This report covers a search for the biaxial strain in the (001) plane that gives TiSi2O6 (C2) a volume per atom of 13.52 Å³ within 0.04 Å³, based on PET-MAD-S 1.6+D3(BJ) calculations in UPET. Runs can only be made at the following settings: -1.6, -0.8, 0, +0.8 and +1.6 %.

A first run at +1.6 % gives a value of 14.35 Å³. Status: the value is too high. It is known that stretching a crystal usually gives it more volume. Setting +0.8 % lies on the side this indicates, and its result is 14.13 Å³. The last two runs, joined by a straight line, point to roughly −1.42 %. Run at −1.6 %: 13.52 Å³. That meets the target of 13.52 Å³ within the set tolerance, so no further runs are needed.

The table below lists all runs described above, in the order in which they were made.

| strain (%) | volume per atom (Å³) |
|---|---|
| 1.6 | 14.35 |
| 0.8 | 14.13 |
| −1.6 | 13.52 |